Which of 9 crystals that contain silicon has a volume per atom of 18.845 Å³, within 0.500 Å³? To answer this, the volume per atom is computed with rev-vdW-DF2, using Quantum ESPRESSO 7.5, for one candidate at a time.

For all candidates, the mean atomic mass is available in advance, as shown below.

| candidate | structure | mean atomic mass (u) |
|---|---|---|
| SiPbC2 | Pmm2 | 64.8 |
| Si5GeC4 | R3m | 26.1 |
| SiC | R-3m | 20.0 |
| SiPb6C3 | R3m | 130.7 |
| SiBiTe3 | P-31m | 124.0 |
| Si2Ge2SnC | P3m1 | 55.4 |
| CdSiTe2Se | R3m | 94.9 |
| Si3PbC | C2/m | 60.7 |
| Si4GeC3 | P6_3mc | 27.6 |

In earlier results for crystals that contain silicon, those with a higher mean atomic mass mostly had a larger volume per atom. The search relies on this trend when choosing candidates. The first candidate is CdSiTe2Se, whose volume per atom comes out as 26.205 Å³. The value exceeds the target. The next choice is Si2Ge2SnC, which has a lower mean atomic mass of 55.4 u, and the calculation gives 18.400 Å³. That result is within the tolerance, so this is the crystal that was sought.